### Picking one of the crystals that contain palladium to match a minimum direct gap

Among 11 crystals that contain palladium, I searched for a minimum direct gap of 2.82 eV within 0.09 eV, running HSE06@PBE in GPAW for one candidate at a time. The input structures are PBE-relaxed.

For guidance, the known mean atomic mass of every candidate is listed below.

```
candidate          mean atomic mass (u)
Li2PdP2O7 (Imma)                  24.52
Rb4PdPtF12 (R-3m)                 48.41
Rb2PdCl6 (Fm-3m)                  54.45
ZnPdO2 (Pmna)                     50.95
CdPdO2 (Pmna)                     62.71
Cs2PdI2F4 (C2/m)                  78.00
Li2PdO2 (Immm)                    30.46
CsKPdBr4 (Pmmm)                   85.43
Cs2PdCl4 (P4/mmm)                 73.43
K2PdCl4 (P4/mmm)                  46.63
HgPdO2 (Pmna)                     84.75
```

For crystals that contain palladium, previous results show a trend: higher mean atomic mass, mostly smaller minimum direct gap. The choice of candidates follows it. HgPdO2 first: 1.15 eV. Too low, so next a crystal with a lower mean atomic mass: K2PdCl4 (46.63 u), which gives 3.14 eV. From a straight-line estimate the target should lie at a mean atomic mass of about 52.76 u. Next is Rb2PdCl6 (54.45 u), giving 2.55 eV. Fitting a line through the last two results gives a mean atomic mass of roughly 50.87 u. Of the remaining crystals, ZnPdO2 comes closest with 50.95 u, and gives 2.83 eV. This crystal meets the target within the tolerance. Total: four runs.